To find a crystal among 13 crystals that contain gallium with an effective hole mass of 0.56 mₑ, within 0.02 mₑ, the candidates were calculated one by one with revPBE, using SIESTA 5.4.2. Before these calculations, the structures had been relaxed using PBEsol.

The table below lists the minimum direct gap of the candidates, as obtained in earlier calculations.

| candidate | structure | minimum direct gap (eV) |
|---|---|---|
| ScGa4InN6 | Cm | 1.788 |
| GaInP2 | R3m | 0.890 |
| AlGa2P3 | Cmc2_1 | 1.785 |
| YScGaN3 | P3m1 | 1.815 |
| Ga4InBN6 | Cm | 1.574 |
| Al5GaN6 | P3m1 | 3.654 |
| Ga6AsP5 | P-4m2 | 1.635 |
| Al2GaIn3As3P3 | Cm | 1.255 |
| AlGa4InN6 | Cm | 1.734 |
| LaYGa2O6 | P4/mmm | 3.233 |
| GaP | zinc blende | 2.244 |
| Ga4In2AsP5 | Cm | 0.759 |
| Y2Sc2GaN5 | Cm | 1.180 |

The choice was guided by earlier results for crystals that contain gallium, in which a larger minimum direct gap mostly went with a larger effective hole mass.

Starting with YScGaN3, the effective hole mass was found to be 0.65 mₑ. As the result lay above the target, Ga4InBN6 was taken next for its smaller minimum direct gap of 1.574 eV, and it gave 0.50 mₑ. The last two results, joined by a straight line, pointed to a minimum direct gap of about 1.670 eV. The nearest remaining candidate, Ga6AsP5 with 1.635 eV, gave 0.21 mₑ. The calculation for Ga6AsP5 did not follow the rule of thumb and led away from the target, so the minimum direct gap was not the only factor. Further candidates were then tried. To bring the value up, the search moved to a larger minimum direct gap: ScGa4InN6, with 1.788 eV, gave 0.55 mₑ. With this result the crystal being looked for had been found, after four runs.